The target is a volume per atom of 6.9 Å³ ± 0.4 Å³. Among 9 crystals that contain hafnium, candidates are calculated one by one using PBEsol+D3(BJ) (unnamed code). The following table lists the known mean atomic mass of each candidate.

```
candidate,mean atomic mass (u)
HfPd (CsCl type),142.5
HfC (rock salt),95.3
HfN (NiAs type),96.2
HfS2 (CdI2 type),80.9
HfN (rock salt),96.2
HfH3 (I4/mmm),45.4
HfB2 (P6/mmm),66.7
HfO2 (P4_2/mnm),70.2
HfH3 (Cu3Au type),45.4
```

Previous results for crystals that contain hafnium establish a tendency for the volume per atom to be larger where the mean atomic mass is higher. The search makes use of this. The search starts with HfB2: 9.5 Å³. The next candidate, HfH3 (I4/mmm), has a lower mean atomic mass of 45.4 u, chosen because the last result was too high. Its result is 6.6 Å³. The crystal therefore matches the target of 6.9 Å³ within tolerance, after two runs.